This search went through 14 crystals of two elements to find one with a minimum direct gap of 5.70 eV, within 0.30 eV, with the minimum direct gap obtained for each candidate in turn from HSE06@PBE calculations in GPAW. The calculations started from crystal structures that had been relaxed with LDA. The mean atomic mass of each candidate was already known and is listed below.

\begin{tabular}{lrr}
\hline
candidate & structure & mean atomic mass (u) \\
\hline
ZrO2 & P2\_1/c & 41.07 \\
ZnO & P4\_2/mnm & 40.69 \\
SnO2 & Pbcn & 50.24 \\
CdSe & zinc blende & 95.69 \\
In2O3 & R-3c & 55.53 \\
Al2O3 & R-3 & 20.39 \\
ZnTe & wurtzite & 96.49 \\
ZnO & zinc blende & 40.69 \\
Li3N & P6\_3/mmc & 8.71 \\
SiO2 & P3\_121 & 20.03 \\
MgS & P6\_3mc & 28.18 \\
RuGe & P2\_13 & 86.85 \\
Ta2O5 & Pmm2 & 63.13 \\
CdS & P6\_3mc & 72.23 \\
\hline
\end{tabular}

Previous results for crystals of two elements pointed to a smaller minimum direct gap in those with a higher mean atomic mass, and this served as the guide for the search. We started with SiO2, which gave 8.15 eV. The result was above the target, and we moved to a higher mean atomic mass with SnO2 (50.24 u), which gave 3.29 eV. The value fell short of the target, so the search turned to a crystal with a lower mean atomic mass, Al2O3 at 20.39 u. The result was 8.05 eV. Since the value was too high, the next candidate had a higher mean atomic mass. This was ZrO2, with a mean atomic mass of 41.07 u, and it gave 5.69 eV. This was the crystal in question, found after four runs.